I searched for the biaxial strain in the (0001) plane at which the calculated minimum direct gap of La2TiPbO6 (R-3) equals 2.03 eV within 0.01 eV. All runs used LDA in CP2K 2026.2. The structures used here had previously been relaxed with PBE. I could run the calculations only at the following settings: 0, +1.2, +2.4 and +3.6 %.

I began at 0 %, which gave 2.13 eV.

At the extreme setting used first, the result came out too high. This left settings on one side only, and the following run, at +2.4 %, gave 2.03 eV. The result meets the target of 2.03 eV within the tolerance, which ended the search after two runs.